### Finding the pressure that gives MnGeO3 (R-3) a chosen lattice parameter c

For MnGeO3 (R-3), we look for the pressure that gives a lattice parameter c of 14.1424 Å (within 0.0300 Å). Calculations with PBEsol in VASP will tell us. The available settings are 0, 5, 10, 15 and 20 GPa. No values in between can be computed here.

We begin with a run at 0 GPa. It returns 14.3154 Å.

Physics tells us that pressure usually shortens the lattice parameters. The value is too high, so we step to 10 GPa. The result is 13.9874 Å.

A linear estimate from the last two runs puts the target near 5.3 GPa. We take the closest setting we have, 5 GPa. The result is 14.1411 Å.

The result lies within the tolerance. The search is over after three runs.